Among 11 crystals of space group P6_3mc, one with an elastic constant C33 within 20 GPa of 160 GPa is sought. Calculations are performed with PET-MAD-S 1.6 in UPET for a single candidate at a time.

The table below lists the volume per atom of the candidates, taken from earlier calculations.

| candidate | volume per atom (Å³) |
|---|---|
| LiAlPI | 26.4 |
| LuPdGe | 18.6 |
| NbMoCN | 10.8 |
| NaSnSb | 31.3 |
| MgAuAs | 19.4 |
| NaSnP | 25.2 |
| GeSiC2 | 11.1 |
| LuCdGe | 20.6 |
| BeAuSb | 20.5 |
| Zr2Mo2SiC3 | 12.9 |
| LiCSN | 20.5 |

For crystals of space group P6_3mc, earlier results indicate that the elastic constant C33 is mostly lower where the volume per atom is larger. This trend is used to choose the next candidate.

The first calculation, for GeSiC2, gives 481 GPa.

The value is above the target. A larger volume per atom is therefore sought, and LuCdGe (20.6 Å³) is calculated next, giving 107 GPa.

The last two results, joined by a straight line, point to a volume per atom of about 19.3 Å³. Calculation for the nearest remaining candidate, MgAuAs with 19.4 Å³, returns 108 GPa.

The value is below the target. A smaller volume per atom is therefore sought, and LuPdGe (18.6 Å³) is calculated next, giving 112 GPa.

Since the result is too low, the search moves to a smaller volume per atom. The candidate Zr2Mo2SiC3, whose volume per atom is 12.9 Å³, gives 275 GPa.

On the basis of the results so far and the rule that guided the search, the wanted crystal should have a volume per atom between 12.9 Å³ and 18.6 Å³. None of the remaining untried candidates lies in that range, so the search ends here without a match. The closest result was that of LuPdGe, with 112 GPa.